The aim was to find the pressure that brings the density of Tl4Pt (Im-3m) to 11.495 g/cm³, within 0.050 g/cm³. The calculations used r2SCAN in VASP 6.6.1. The accessible settings are restricted to 0, 1, 2, 3 and 4 GPa.

We started at 2 GPa and obtained 12.042 g/cm³. So far the result is too high. It is known that pressure raises the density. The search therefore moves to 0 GPa. There the value is 11.510 g/cm³. This meets the tolerance. In total, the search required two runs.